The task was to find the pressure at which the lattice parameter a of Bi (P4/nmm) reached 4.5478 Å, within 0.0070 Å. This was determined with PBEsol calculations in CP2K 2026.2. Runs were restricted to 0, 0.5, 1, 1.5 and 2 GPa.

At 0 GPa, the initial run yielded 4.5699 Å. It was known that pressure usually shortens the lattice parameters. As the current value was too high, the search moved to 0.5 GPa, which gave 4.5507 Å. That value lay within the tolerance, and the search was closed.